Setting the density of ZnS (wurtzite) through the share of S replaced by Se

We search for the share of S replaced by Se that brings the density of ZnS (wurtzite) to 4.44 g/cm³ ± 0.06 g/cm³. All runs use PBEsol in the unnamed plane-wave code. The available settings are 0, 16.7, 50, 83.3 and 100 %. No other settings can be run.

The search begins at 0 %, which gives 4.21 g/cm³.

The search started at an end of the range. That result is too low. The remaining settings all lie on one side. We run 50 % next and obtain 4.84 g/cm³.

A straight line through the last two runs reaches the target at about 18 %. The nearest available setting is 16.7 %. It gives 4.43 g/cm³.

That is close enough to 4.44 g/cm³. No further runs are needed.